At what biaxial strain in the (010) plane does the volume per atom of WSb2O6 (Aea2) equal 13.45 Å³ to within 0.01 Å³? This is determined by PBEsol calculations in VASP 6.6.1. The set of permitted settings is restricted to -2, -1, 0, +1 and +2 %.

Run 1: at 0 %, result 13.51 Å³.

Present result: too high. Relevant relation: stretching a crystal usually gives it more volume. Next setting: −2 %. Result at −2 %: 13.37 Å³.

A straight line through the two most recent runs puts the target at roughly −0.9 %. The next run uses −1 %, the closest possible setting, and yields 13.45 Å³.

With this result the target of 13.45 Å³ is reached within the tolerance, and the search stops.